For Ba2ZrSnO6 (P4/mmm), the biaxial strain in the (110) plane is sought at which the band gap equals 4.348 eV within a tolerance of 0.040 eV. The calculations are done with r2SCAN+rVV10 in VASP. All calculations use crystal structures that had previously been relaxed with PBEsol. A run may be performed at each of the settings -2.4, -1.2, 0, +1.2 and +2.4 %, but at no other setting.

The search begins at 0 %, where the result is 4.006 eV. This value is too low. Since a single run does not show in which direction to move, a second run is made at −2.4 %. It gives 4.366 eV. The target is reached at −2.4 %, where the result is 4.366 eV. This required two runs. By interpolation between the runs, a value of exactly 4.348 eV corresponds to about −2.28 %.